# Minimum direct gap of crystals of space group R3m: locating a target value

Task: find, among 11 crystals of space group R3m, a crystal whose minimum direct gap is 4.407 eV (tolerance 0.090 eV). Method: r2SCAN+D4, program: VASP 6.6.1, one candidate per run.

Previous calculations provide the mean nearest-neighbour distance of all candidates. They are collected in the following table.

| candidate | mean nearest-neighbour distance (Å) |
|---|---|
| BiSbSe3 | 2.8597 |
| Cd2TeSe | 2.6955 |
| B2SbP | 2.0263 |
| Sb2TeSeS | 2.8554 |
| InSe | 2.6469 |
| Al2Ga3As5 | 2.4452 |
| NaHO | 1.3667 |
| BiSbS3 | 2.7339 |
| Al2AsP | 2.3848 |
| Mg4CdSe2S3 | 2.4781 |
| Sb2Te2Se | 2.9524 |

For crystals of space group R3m, earlier results indicate that the minimum direct gap is mostly smaller where the mean nearest-neighbour distance is larger. The choice of candidates follows this trend. Al2Ga3As5 is calculated first and gives 1.401 eV. The value is below the target. The next candidate, NaHO, has a smaller mean nearest-neighbour distance of 1.3667 Å and yields 4.425 eV. This crystal meets the target 4.407 eV within the tolerance, so it is the one sought. The search ends after two runs.